This search looks for the share of F replaced by Cl that gives Rb2KAsF6 (Fm-3m) a volume per atom of 29.2 Å³ ± 0.6 Å³. The runs are made with SevenNet-l3i5+D3(BJ) in SevenNet 0.13.0. Runs are possible only at 0, 50, 83.3 and 100 %.

At 50 %, the first calculation gives 25.1 Å³. The result lies below the target. The direction is not yet known from a single run. A second run at 100 % gives 31.6 Å³. By a straight line through the last two results, the target lies at about 82 %. The nearest setting available is 83.3 %. There the result is 29.1 Å³. This is within the tolerance. The search ends.